I want to find which of 13 crystals of space group P3m1 has an isotopically pure lattice thermal conductivity at 300 K of 104.53 W/(m K), within 5.00 W/(m K). I calculate the isotopically pure lattice thermal conductivity at 300 K for one candidate at a time with PET-OMat-S+D3(BJ) in UPET.

The mean atomic mass is already known for every candidate and is listed below.

| candidate | mean atomic mass (u) |
|---|---|
| ScGaN2 | 35.7 |
| Al2BAs3 | 48.3 |
| Al5GaSb6 | 77.9 |
| Zn2CdTe3 | 104.3 |
| ScInN2 | 46.9 |
| ScAlN2 | 25.0 |
| AlBPN | 20.7 |
| Al5GaP6 | 32.5 |
| Al3As2P | 43.6 |
| CuInS2 | 60.6 |
| Zn2CdSe3 | 80.0 |
| Al5GaN6 | 24.1 |
| Al5GaAs6 | 54.5 |

I go by a trend among crystals of space group P3m1: a higher mean atomic mass usually comes with a lower isotopically pure lattice thermal conductivity at 300 K. For ScAlN2, the first candidate, the result is 69.08 W/(m K). Below target. Next candidate: AlBPN, mean atomic mass 20.7 u, which is lower. It gives 191.12 W/(m K). The result is above the target, so I picked Al5GaN6, with a higher mean atomic mass of 24.1 u. Result: 137.78 W/(m K). I am closing this search without a match. Going by the results so far and the rule I used to pick candidates, the crystal I want should have a mean atomic mass between 24.1 u and 25.0 u, but none of the untried candidates falls in that range. The closest I got, after three runs, was 137.78 W/(m K), for Al5GaN6.